At which pressure does the mean nearest-neighbour distance of TlAuPd2 (P4_2/mmc) reach 2.7736 Å, within 0.0020 Å? Calculations with PBEsol in SIESTA answer this. The runs are limited to 0, 2, 4 and 6 GPa.

The first run, at 0 GPa, gives 2.7973 Å.

So far the result is too high. Since pressure usually brings the atoms closer together, the next run uses 4 GPa. The result is 2.7741 Å. The result lies within the tolerance. No further runs are needed.